**Adjusting biaxial strain in the (0001) plane to reach a target maximum zone-centre phonon frequency without LO shift for WSiC2 (P6_3mc)**

This section determines the biaxial strain in the (0001) plane for which the maximum zone-centre phonon frequency without LO shift of WSiC2 (P6_3mc) is 841 cm⁻¹ within 4 cm⁻¹. All runs use PBE in the unnamed code. Runs are available at -3, -2, -1 and 0 % and at no intermediate or further settings.

At 0 %, the first calculation gives 765 cm⁻¹. The first run used a setting at one end of the available range, and the result was too low. Only settings on one side are therefore left, and -1 % was run next. It gave 791 cm⁻¹. From the last two runs, a linear estimate gives roughly -2.9 %. The next run is therefore at -3 %, the nearest possible setting, and gives 838 cm⁻¹. This is sufficiently close to the target of 841 cm⁻¹, so the search ends after three runs.